Finding the strain along [100] under uniaxial stress that gives KMoS2 (P-1) its desired band gap

Calculations with PBEsol, performed in VASP, are used to locate the strain along [100] under uniaxial stress at which KMoS2 (P-1) has a band gap of 0.81 eV, within 0.01 eV. Calculations are available only at the following settings: -2, -1, 0, +1 and +2 %.

A first calculation at 0 % yields 0.87 eV. This is too high, and a single run does not show which way to go, so a second run is made at −2 %. It gives 0.92 eV.

The two latest results, joined by a straight line, suggest about +2.4 %. At +2 %, the closest available value, the calculation gives 0.81 eV. This meets the target within the tolerance, and three runs were needed in all.